Picking a candidate from crystals that contain indium by band gap

This memo tracks a search through 11 crystals that contain indium for a band gap of 1.9 eV, within 0.1 eV. Each candidate is run separately with PBEsol in GPAW. The geometries were taken as relaxed with r2SCAN, a different method from the one used for these results.

The table gives the mean atomic mass of each candidate, which is known in advance.

| candidate | structure | mean atomic mass (u) |
|---|---|---|
| Al4GaInAs2P4 | C2 | 47 |
| In2Ag2SeS3 | C2 | 78 |
| LiInO2 | I4_1/amd | 38 |
| YSc2In2N5 | I4mm | 48 |
| In2PTe | R-3m | 97 |
| InBN2 | P3m1 | 38 |
| Al4In2As3P3 | Cm | 55 |
| GaInSb2 | Pmn2_1 | 107 |
| Al2GaInSbAsP2 | Cm | 62 |
| Al2In4Sb3P3 | Cm | 81 |
| GaIn2Sb3 | Imm2 | 111 |

For crystals that contain indium, earlier results point to a trend: as the mean atomic mass goes up, the band gap mostly goes down. So a higher mean atomic mass suggests a smaller band gap, and we pick accordingly. Our first run is on In2PTe, which gives 0.0 eV. Below target, so on to LiInO2, where the mean atomic mass is lower (38 u). It gives 1.9 eV. This is the crystal we were looking for, so the search stops after two runs.